A search over shear strain between [11-20] and [0001] for the wanted mean nearest-neighbour distance of Co3PtSi4 (R3)

The goal is a mean nearest-neighbour distance of 2.3580 Å for Co3PtSi4 (R3), within 0.0006 Å. We look for the shear strain between [11-20] and [0001] that gives it. The runs use PBE in SIESTA. Nothing between the listed points is computed. The available settings are 0, +1.12, +2.25 and +3.38 %.

The search begins at +1.12 %, which gives 2.3677 Å. The value is above the target. We do not yet know the direction, so the next run is at 0 %. That gives 2.3709 Å. Wrong direction. The next run is at +2.25 %, on the other side. The result is 2.3631 Å. Use the last two points for a linear estimate. That gives about +3.7 %. The available setting nearest to it is +3.38 %, with 2.3580 Å. That result falls inside the tolerance. The search ends here, with four runs in total.